The question here is at which strain along [111] under uniaxial stress the mean nearest-neighbour distance of LiTi4CuS8 (F-43m) reaches 2.334 Å, to within 0.001 Å. We answer it with r2SCAN calculations in the unnamed plane-wave code. The available settings are -2, -1, 0, +1 and +2 %. Any answer therefore has to be one of these values.

To start, we try 0 %, which gives 2.327 Å. The result so far is too low. Since stretching a crystal usually moves its atoms apart, the next setting should lie on the side that corrects this, so we ran +1 %, which gave 2.330 Å. The last two runs define a straight line, and it meets the target at about +2.3 %. Since +2 % is the nearest setting we can use, we run there and find 2.334 Å. The value is within the tolerance, which completes the search after three runs.